## CaZnO2 (Pmmn): lattice parameter a against share of O replaced by S

We search for the share of O replaced by S that brings the lattice parameter a of CaZnO2 (Pmmn) to 3.75 Å. The tolerance is 0.03 Å. All runs use PBEsol in VASP 6.6.1. The runs are limited to 0, 25, 75 and 100 %.

We start at 75 %. The result is 3.56 Å. This lies below the target. A second run at 0 % should show which way to go. It yields 3.17 Å. The value moved away from the target. So we turn around and run at 100 %. The result is 3.73 Å. This result meets the target. The search stops after three runs.